**BiTeS (C2/m): setting the strain normal to the plane by varying the biaxial strain in the (001) plane**

The aim is to find the biaxial strain in the (001) plane that brings the strain normal to the plane of BiTeS (C2/m) to -0.4 %, with a tolerance of 0.1 %. Runs were done with PET-OMAD-S in UPET. Calculations can be carried out at -2, -1, +1 and +2 % only.

At -1 %, a value of 0.4 % is obtained. The value so far is too high. Since a crystal that is stretched in a plane usually gets thinner across it, the next run uses +1 %, which gives -0.1 %. A linear estimate from the last two runs puts the target at about +2.2 %. The closest setting available, +2 %, was used and gives -0.4 %. With this, the tolerance is satisfied and the search was stopped.

Each of the runs discussed above is collected in the table that follows, ordered as they were run.

| strain (%) | normal strain (%) |
|---|---|
| -1 | 0.4 |
| 1 | -0.1 |
| 2 | -0.4 |